### Tuning the lattice parameter a of GaIn4As5 (R3m) by pressure

The task is to locate the pressure for which the lattice parameter a of GaIn4As5 (R3m) equals 4.16 Å, with a tolerance of 0.01 Å. All runs use PET-MAD-S 1.6 in UPET. Calculations are available only at 0, 1, 2 and 4 GPa, so the question can be answered only for these settings.

A first calculation is made at 0 GPa and gives 4.25 Å. Given that pressure usually shortens the lattice parameters, and that the present value is too high, the setting 1 GPa follows. Its result is 4.23 Å. A linear estimate based on the last two results gives about 4.5 GPa. At 4 GPa, the nearest available setting, the value is 4.16 Å. With this value inside the tolerance, no further runs are needed.